This section looks for a minimum direct gap of 1.89 eV among 14 crystals that contain cadmium, with a tolerance of 0.10 eV. Calculations use r2SCAN+rVV10 in VASP 6.6.1 and are done one by one. Before these calculations, all structures had been relaxed with PBEsol. We already have the mean atomic mass for every candidate, as follows.

\begin{tabular}{lr}
\hline
candidate & mean atomic mass (u) \\
\hline
In2CdTe4 (I-4) & 122 \\
Cd5PbSe4S2 (Cm) & 96 \\
ZnCdTe2 (P3m1) & 108 \\
ZnCdSnO4 (Pmc2\_1) & 51 \\
CdZnS2 (R3m) & 60 \\
Cd4HgTe5 (R3m) & 129 \\
Cd4Te3Se (Pmm2) & 114 \\
ZnCdSe2 (P3m1) & 84 \\
Cd4Te2SeS (Pm) & 102 \\
Sc2CdO4 (R3m) & 38 \\
CdTe (P3\_121) & 120 \\
ZnAl4CdO8 (F-43m) & 30 \\
Cd2PbS3 (Cc) & 88 \\
HgCdTe2 (P3m1) & 142 \\
\hline
\end{tabular}

Among crystals that contain cadmium, earlier results link a higher mean atomic mass to a smaller minimum direct gap in most cases. We use this to choose.

Cd4Te2SeS is calculated first. The minimum direct gap is 0.56 eV. Too low. Next is CdZnS2, whose mean atomic mass is lower at 60 u. The result is 1.83 eV. This is the crystal sought. The search ends after two runs.